Setting the volume per atom of ZrHfNb2O8 (P2/m) through control of strain along [010] under uniaxial stress

This section determines the strain along [010] under uniaxial stress at which the volume per atom of ZrHfNb2O8 (P2/m) reaches 10.818 Å³, within 0.006 Å³. The answer is obtained from PBE calculations in VASP 6.6.1. The available runs are restricted to the settings -1.5, 0, +1.5 and +3 %.

The search starts at 0 %, where the result is 10.733 Å³.

As the current value is too low and stretching a crystal usually gives it more volume, the search moves to +3 %. The result there is 10.815 Å³. The result agrees with the target of 10.818 Å³ within the tolerance, so no further run is needed.